**A search of crystals that contain oxygen for a specified band gap**

This section identifies a crystal among 11 crystals that contain oxygen whose band gap equals 3.78 eV within 0.10 eV. Each candidate is calculated in turn with HSE06 in VASP. For each candidate, the mean nearest-neighbour distance is known from earlier calculations, as the following table shows.

```
candidate    structure  mean nearest-neighbour distance (Å)
Ca2HfTiO6       P4/mmm                                 2.10
LaCuO2        P6_3/mmc                                 1.97
CaO          rock salt                                 2.40
SrTiO3            R-3c                                 2.10
Ca2LaRuO6         C2/m                                 2.07
Si3SnO8           P3m1                                 1.62
Sr3CdO4          Pm-3m                                 2.53
Ag2HgSiTe3O         Cm                                 2.29
SiO2            P6_322                                 1.60
Mg2NbAlO6        Fm-3m                                 2.01
GaSiO3           P-31m                                 1.80
```

The choice of candidates follows a trend seen in earlier results for crystals that contain oxygen. In these, a larger mean nearest-neighbour distance usually comes with a smaller band gap.

For Ag2HgSiTe3O, the first candidate, the calculation gives 1.07 eV. Since the result is too low, the next candidate has a smaller mean nearest-neighbour distance. GaSiO3 (1.80 Å) gives 5.42 eV. A straight line through the last two results puts the target at a mean nearest-neighbour distance of about 1.98 Å. Of the remaining candidates, LaCuO2 comes closest (1.97 Å) and gives 3.93 eV. A linear estimate from the last two results places the target near a mean nearest-neighbour distance of 1.99 Å. The nearest remaining candidate, Mg2NbAlO6 with 2.01 Å, yields 3.16 eV. After four runs, we close the search without a suitable crystal. To meet the target of 3.78 eV, the crystal needs a mean nearest-neighbour distance between 1.97 Å and 2.01 Å according to the data and the search rule. No remaining candidate falls in this interval, and LaCuO2 comes closest at 3.93 eV.